## Finding the share of P replaced by N that gives InP (zinc blende) a target Young's modulus

At which share of P replaced by N does the Young's modulus of InP (zinc blende) come to 141 GPa, within 3 GPa? We answer this with calculations using PET-MAD-S 1.6 in UPET. The setup permits runs at 0, 25, 50, 75 and 100 %. No intermediate or further settings enter the calculation.

Starting at 25 %, we find 79 GPa.
This is too low, and one run does not show which way to go, so we make a second run at 50 %. It gives 96 GPa.
Since the last step helps but does not reach the target, we move on to 100 % and find 141 GPa.
The result meets the target of 141 GPa within the tolerance, so the search stops here.